# Selecting one of the crystals of space group F-43m by its phonon-limited resistivity at 300 K

This memo covers a search through 12 crystals of space group F-43m for a phonon-limited resistivity at 300 K of 7.2 μΩ cm, with a tolerance of 1.0 μΩ cm. I run PBEsol calculations in the unnamed plane-wave code on one candidate at a time.

The table below lists the Drude plasma energy of each candidate from earlier calculations.

| candidate | Drude plasma energy (eV) |
|---|---|
| TaRuWMo | 5.0 |
| ZrTiIrMo | 5.1 |
| InCu4Pd | 5.1 |
| ZrZnNi4 | 2.8 |
| AlCuWMo | 5.4 |
| Cu4PdSn | 6.0 |
| GaAgPtRu | 4.9 |
| NbVMo2 | 7.7 |
| Cu4AgSn | 6.7 |
| AlAgPtRu | 4.9 |
| InCu4Ag | 6.9 |
| TiVIrMo | 3.2 |

Earlier results for crystals of space group F-43m show that those with a higher Drude plasma energy mostly have a lower phonon-limited resistivity at 300 K. This relation guides the choice among the candidates.

The first candidate is NbVMo2, with a phonon-limited resistivity at 300 K of 5.6 μΩ cm. Below the target, so next comes InCu4Ag, whose Drude plasma energy is lower at 6.9 eV. It gives 7.9 μΩ cm. That is within tolerance of the target, so this is the crystal the search was for.